Selecting crystals that contain lutetium by Debye temperature

Target: a Debye temperature of 211 K (within 9 K) among 12 crystals that contain lutetium. Candidates are calculated one at a time with PET-OMat-S using UPET.

The following values of volume per atom come from earlier calculations on the candidates.

\begin{tabular}{lr}
\hline
candidate & volume per atom (Å³) \\
\hline
LuPtBi (half-Heusler) & 24.7 \\
LuScGaAu (F-43m) & 20.8 \\
Lu2Pd2Sn (P4/mbm) & 21.1 \\
LuVHg (I4mm) & 21.4 \\
Cs3La2LuS6 (C2/m) & 31.4 \\
LuTlSe2 (R-3m) & 28.5 \\
LuNbC2 (R-3m) & 12.7 \\
CsLu2AsC (P4mm) & 32.8 \\
LuYMgAl (F-43m) & 24.1 \\
LuInCuAu (F-43m) & 19.1 \\
LuFeNiO4 (R3m) & 12.3 \\
LuAl3 (Cu3Au type) & 18.6 \\
\hline
\end{tabular}

Earlier results for crystals that contain lutetium show that those with a larger volume per atom mostly have a lower Debye temperature. This trend guides the choice of candidates, and it applies only to crystals that contain lutetium.

The first candidate is LuTlSe2, with a Debye temperature of 188 K.

The result falls short of the target. Next is LuPtBi, whose volume per atom is smaller at 24.7 Å³, and it gives 210 K.

The search stops here, since this crystal meets the target. Total: two runs.